### Band gap of GaP (zinc blende) as a function of biaxial strain in the (001) plane

The question addressed here is at which biaxial strain in the (001) plane the band gap of GaP (zinc blende) comes to 1.89 eV, allowing a deviation of 0.02 eV. Calculations with G0W0@PBE, run in ABINIT, are used to answer it. The geometries come from an earlier relaxation with PBE and were kept as they were for the present calculations. Because runs are possible only at -3, -2, -1 and 0 %, any setting outside this list lies beyond what the data set can address.

At 0 %, the starting point, the calculation yields 2.20 eV. The search began at one end of the settings, where the result turned out too high. Only one direction was left open after that, and the following run, at −2 %, gave 2.01 eV. According to a linear estimate based on the last two runs, the target is reached at about −3.3 %. The nearest available setting is −3 %, where the result is 1.90 eV. That result lies close enough to the target of 1.89 eV, and no further runs were needed.